Goal: the biaxial strain in the (111) plane at which the bulk modulus of HfPtSi (half-Heusler) reaches 182 GPa, within 1 GPa. Calculations use PBEsol in Quantum ESPRESSO. Calculations can be done for -1.5, -0.75, 0, +0.75 and +1.5 % and for no other settings.

The first run is at 0 %. It gives 175 GPa. The value lies below the target. A second run at +1.5 % should show the direction. It gives 161 GPa.

By a straight line through the last two results, the target lies near -0.75 %. -0.75 % is the closest setting available. It yields 181 GPa. This lies within the tolerance. The search ends.

Below is the full list of runs, kept in the order they were made.

```
strain (%)  bulk modulus (GPa)
0                          175
1.5                        161
-0.75                      181
```